At what biaxial strain in the (001) plane does the volume per atom of NiSi (Pnma) reach 11.765 Å³, within 0.010 Å³? Calculations with PBEsol in GPAW 26.7.0 answer the question. Runs were possible at a fixed set of values, namely -0.8, 0, +0.8 and +1.6 %.

The search begins at 0 %, which gives 11.861 Å³.

So far the value is too high. Physics tells us that stretching a crystal usually gives it more volume. That points the search toward -0.8 %. The run there gives 11.769 Å³. The value at -0.8 % is 11.769 Å³, close enough to 11.765 Å³. The whole search needed two runs.